Among 9 crystals of space group P-62m that contain iridium, I searched for a density of 9.4 g/cm³ within 0.2 g/cm³, running r2SCAN in the unnamed code for one candidate at a time.

Known beforehand for each candidate is its mean atomic mass:

```
candidate,mean atomic mass (u)
PdIrSi,109
TiIrSi,89
HfIrSi,133
LaCdIr,148
Sc3Al3Ga2Ir,61
Zr3Al3PdIr2,94
ScIrSb,120
Al2Ir,82
Ti3In3Ir2,109
```

In crystals of space group P-62m that contain iridium, the mean atomic mass and density have mostly moved together in earlier results: a higher mean atomic mass, a higher density. That is used to pick the next candidate.

HfIrSi first: 14.1 g/cm³.

Above target, so the next candidate has a lower mean atomic mass: Al2Ir at 82 u. It gives 9.4 g/cm³.

This crystal meets the target within the tolerance. Total: two runs.